Screening crystals of three elements for a target Debye temperature

Which of 11 crystals of three elements has a Debye temperature of 352 K, within 20 K? To find out, we calculate the Debye temperature of one candidate after another with MACE-MPA-0 in MACE 0.3.16.

For each candidate, the volume per atom is already known from previous calculations. The values are:

| candidate | volume per atom (Å³) |
|---|---|
| CeNi4Ge (Cmmm) | 14.261 |
| InAuO2 (R-3m) | 15.570 |
| LaInPd (P-62m) | 24.611 |
| LuTaO4 (P2_1) | 11.833 |
| Si3Ge3N8 (C2) | 10.722 |
| Nb2NiSi2 (Immm) | 14.203 |
| GaAlSb2 (Ima2) | 29.853 |
| FeCo2Ni (Cmmm) | 11.194 |
| TaNbC2 (Cm) | 11.728 |
| Fe5CuSe6 (R-3) | 16.191 |
| Zr2CN (P4/mmm) | 12.578 |

For crystals of three elements, previous results indicate that the Debye temperature is mostly lower where the volume per atom is larger. This trend is used to choose candidates.

A first calculation, for Fe5CuSe6, yields 270 K. To bring the value up, we go to a smaller volume per atom. The candidate CeNi4Ge, at 14.261 Å³, gives 360 K. It matches the target of 352 K within the tolerance, and the search stops after two runs.